The goal is to find the thickness of a film with (100) faces at which the surface energy for NbSiAs (P4/nmm) comes to 1.828 J/m², within 0.005 J/m². I ran PBE calculations in Quantum ESPRESSO at several settings. We can only run at 5.3, 7, 8.8 and 10.5 Å, which means the closest match among those is the best we can report.

I started at 8.8 Å and got 1.838 J/m².

The value is above the target, but a single run doesn't show the direction. A second run at 5.3 Å gives 1.922 J/m².

Since the step went the wrong way, I tried 10.5 Å on the other side instead, which gives 1.825 J/m².

10.5 Å does it, with 1.825 J/m². The target of 1.828 J/m² was reached in three runs.